Using PBEsol in VASP 6.6.1, we calculate the volume per atom of 13 crystals with the fluorite structure that contain oxygen one at a time until one reaches 10.95 Å³, within 0.20 Å³.

The table below lists the mean atomic mass of each candidate, which is already known.

<table>
<tr><th>candidate</th><th>mean atomic mass (u)</th></tr>
<tr><td>IrO2</td><td>75</td></tr>
<tr><td>PrO2</td><td>58</td></tr>
<tr><td>BiO2</td><td>80</td></tr>
<tr><td>MoO2</td><td>43</td></tr>
<tr><td>GeO2</td><td>35</td></tr>
<tr><td>ZrO2</td><td>41</td></tr>
<tr><td>CO2</td><td>15</td></tr>
<tr><td>CeO2</td><td>57</td></tr>
<tr><td>TcO2</td><td>43</td></tr>
<tr><td>CrO2</td><td>28</td></tr>
<tr><td>PO2</td><td>21</td></tr>
<tr><td>TiO2</td><td>27</td></tr>
<tr><td>SnO2</td><td>50</td></tr>
</table>

For crystals with the fluorite structure that contain oxygen, earlier results indicate that the volume per atom is mostly larger where the mean atomic mass is higher. This relation helps in choosing which candidate to try. Starting with BiO2, we obtain a volume per atom of 13.47 Å³. This is too high, so a crystal with a lower mean atomic mass is chosen next: CeO2, with a mean atomic mass of 57 u. It gives 13.11 Å³. As the value is too high, the next candidate should have a lower mean atomic mass. For GeO2, with 35 u, the calculation gives 9.08 Å³. This is too low, so a crystal with a higher mean atomic mass is chosen next: SnO2, with a mean atomic mass of 50 u. It gives 10.99 Å³. Since this result falls within the tolerance, this is the crystal that was sought, found after four runs.